Which of 11 crystals that contain gallium has a band gap of 0.8 eV, within 0.1 eV? To find out, we calculate the band gap for one candidate after another with WC in GPAW. These calculations start from structures that had already been relaxed with PBE. The mean atomic mass is already known for every candidate and is listed below.

| candidate | structure | mean atomic mass (u) |
|---|---|---|
| GaCo | CsCl type | 64.3 |
| Ga2InBN4 | Cm | 40.1 |
| Sc2GaInCd2O8 | C2/m | 44.8 |
| Ga2InSbP2 | P3m1 | 73.0 |
| Zn6Al3GaO12 | Pm | 33.4 |
| GaInBiAs | R3m | 117.1 |
| GaBSbAs | Pmm2 | 69.3 |
| Ga8SbP7 | Cm | 56.0 |
| GaN | wurtzite | 41.9 |
| Al3GaB2P6 | Cm | 29.8 |
| GaPO4 | P3_121 | 27.4 |

To pick candidates, we rely on what earlier results for crystals that contain gallium show: those with a higher mean atomic mass mostly have a smaller band gap.

A first calculation for GaCo gives a band gap of 0.0 eV. Below target. A candidate with a lower mean atomic mass is taken: Sc2GaInCd2O8, mean atomic mass = 44.8 u, giving 1.7 eV. From a straight line through the previous two points, the target should correspond to a mean atomic mass near 55.1 u. Ga8SbP7, with 56.0 u, is the closest candidate left and comes out at 0.4 eV. The search is closed without a match. In the course of three runs, the computed results and the search rule together indicated that the crystal we want should have a mean atomic mass between 44.8 u and 56.0 u, yet none of the candidates still left to try has a mean atomic mass in that span. The closest we came was with Ga8SbP7, at 0.4 eV.